## Finding the strain along [0001] under uniaxial stress that gives Hf2TlC (P6_3/mmc) a target density

For Hf2TlC (P6_3/mmc), the strain along [0001] under uniaxial stress is varied until the density reaches 13.56 g/cm³ within 0.02 g/cm³. All runs use PET-OMAD-S in UPET 0.3.1. The set of permitted settings is limited to -3, -1.5, 0, +1.5 and +3 %.

The search starts at 0 %, where the result is 13.68 g/cm³. It is known that stretching a crystal usually lowers its density. As the value so far is too high, +1.5 % is the appropriate next setting. It yields 13.56 g/cm³. The target of 13.56 g/cm³ is met within the tolerance after two runs.